Task: find the biaxial strain in the (110) plane at which the volume per atom of InSb (zinc blende) reaches 35.638 Å³, within 0.070 Å³. Calculations use r2SCAN in GPAW 26.7.0. The available settings are limited to -1.6, -0.8, 0, +0.8 and +1.6 %, and no runs are possible in between.

A first run at -1.6 % gives a value of 34.167 Å³. Status: the value is too low. It is known that stretching a crystal usually gives it more volume. Setting 0 % lies on the side this indicates, and its result is 34.878 Å³. A straight line through the last two runs reaches the target at about +1.71 %. The nearest available setting, +1.6 %, gives 35.646 Å³. This is within tolerance of the target, and the search ends.